We determine the biaxial strain in the (100) plane at which TaCo2Rh (P4/mmm) attains a volume per atom of 12.293 Å³ to within 0.020 Å³, using r2SCAN in VASP 6.6.1. The accessible settings are restricted to -3, -2, -1 and 0 %.

The search begins at 0 %, with a result of 12.689 Å³.

The value obtained so far is too high. It is known that stretching a crystal usually gives it more volume, so the search moves to −1 % and obtains 12.553 Å³.

A straight line through the last two runs reaches the target at about −2.9 %. The nearest available setting, −3 %, gives 12.286 Å³.

This value falls inside the tolerance, which concludes the search.